Among 9 crystals that contain copper, we look for one with a mean nearest-neighbour distance of 2.7515 Å, to within 0.0060 Å. Each candidate is calculated in turn with AM05, using VASP.

The table below lists the known mean atomic mass of each candidate.

| candidate | structure | mean atomic mass (u) |
|---|---|---|
| MgCuSe2 | P3m1 | 61.4 |
| VCu3S4 | P-43m | 46.2 |
| Al2Cu | I4/mcm | 39.2 |
| Al3CoNiCu | Amm2 | 43.7 |
| In2Cu | I4/mcm | 97.7 |
| CuBiS2 | I-42d | 84.2 |
| NiCu7 | Fm-3m | 62.9 |
| AlCuIr | P3m1 | 94.2 |
| Al3NiCuRh | Amm2 | 51.0 |

Among crystals that contain copper, a higher mean atomic mass has mostly gone with a larger mean nearest-neighbour distance in earlier results. We use this to decide which candidate to try.

We start with Al3NiCuRh, which gives 2.5097 Å. That is too low, so we turn to a crystal with a higher mean atomic mass: AlCuIr, whose mean atomic mass is 94.2 u. It gives 2.5437 Å. The value falls short, so we go to In2Cu, whose mean atomic mass of 97.7 u is higher. We obtain 2.7507 Å. This crystal satisfies the requirement, and we can stop after three runs.